The aim is to find the biaxial strain in the (001) plane at which In2AsP (P-4m2) has a density of 5.23 g/cm³, to within 0.01 g/cm³. The runs use PBEsol in the unnamed code. We can only run the calculations at -2.4, -1.2, 0, +1.2 and +2.4 %.

At 0 %, the first result is 5.21 g/cm³. The current value is too low. From physics, stretching a crystal usually lowers its density. That points us to -2.4 %, and the run gives 5.33 g/cm³. Between -2.4 % and 0 % the value crosses the target, so we place the next run at -1.2 %. The result is 5.27 g/cm³. Neither -1.2 % nor 0 % gives a result within the tolerance, although the target of 5.23 g/cm³ lies between them and they are neighbours. The better of the two is 0 % with 5.21 g/cm³. A straight line through both results crosses the target near -0.4 %.